# Finding the pressure that gives LiNbO3 (R3c) a chosen mean nearest-neighbour distance

The question is which pressure brings the mean nearest-neighbour distance of LiNbO3 (R3c) to 1.9041 Å, within 0.0020 Å. Runs with PET-OMAD-S in UPET are used to find it. The available runs cover the settings 0, 4, 8 and 16 GPa. No other setting can be run.

At 0 GPa, the result is 1.9162 Å. It is known that pressure usually brings the atoms closer together. With the current value too high, this fixes the side on which the next setting lies. The run at 8 GPa gave 1.8924 Å. A linear estimate from the last two results points to about 4.1 GPa. The run at 4 GPa, the closest available setting, gives 1.9033 Å. The result meets the target of 1.9041 Å within the tolerance. No further run is needed, and the search ends after three runs.